MgF2 (fluorite): finding the pressure that gives a chosen band gap

At what pressure does the band gap of MgF2 (fluorite) reach 6.5 eV, within 0.1 eV? Calculations with PBEsol in VASP answer this question. Runs are possible at 0, 4, 8 and 16 GPa and at no other setting.

The first run, at 8 GPa, gives 6.7 eV.

The first result is too high. A second run at 16 GPa is needed to see the trend, and it gives 7.0 eV.

The last two runs define a straight line. It meets the target at roughly 2.7 GPa, so the next run is at 4 GPa. The value is 6.5 eV.

With this result the target is met within the tolerance. In total the search took three runs.

The following table gathers the runs just described. Their order is the order of execution.

| pressure (GPa) | band gap (eV) |
|---|---|
| 8 | 6.7 |
| 16 | 7.0 |
| 4 | 6.5 |